Band gap of ZnS (zinc blende) as a function of share of Zn replaced by Cd

The share of Zn replaced by Cd giving ZnS (zinc blende) a band gap of 2.9 eV (within 0.1 eV) is sought. Each run uses HSE06@PBE in GPAW. Input structures: relaxed with PBEsol. Runs are available only at 0, 25, 50, 75 and 100 %.

Start at 0 %. Result: 3.4 eV.

Result of the first run is above the target. That run already sat at the limit of the range, so the search can only move one way. 50 % gives 2.5 eV.

Estimate by straight line: 28 %. Next run at 25 %: 2.9 eV.

That meets the tolerance. No further runs needed.